I ran PBE in GPAW 26.7.0 to find the share of Ga replaced by Ge at which ZrGa6W (C2/m) reaches a distance to the site's neighbours of 2.8612 Å. The tolerance was 0.0020 Å. At the moment the only settings I can compute are 0, 5.56, 8.33 and 16.67 %.

At 5.56 %, the first result is 2.8548 Å.
The value is below the target. With a single run the direction is unclear, so I tried 16.67 %. That gives 2.8647 Å.
The results at 5.56 % and 16.67 % bracket the target. The next run was at 8.33 %, in between, and gives 2.8561 Å.
So there is no setting that works. 2.8612 Å lies between what 8.33 % and 16.67 % give, and they are adjacent. Both results are outside the tolerance. Of the two, 16.67 % is closer at 2.8647 Å. A straight-line estimate gives about 13.3 % for the target.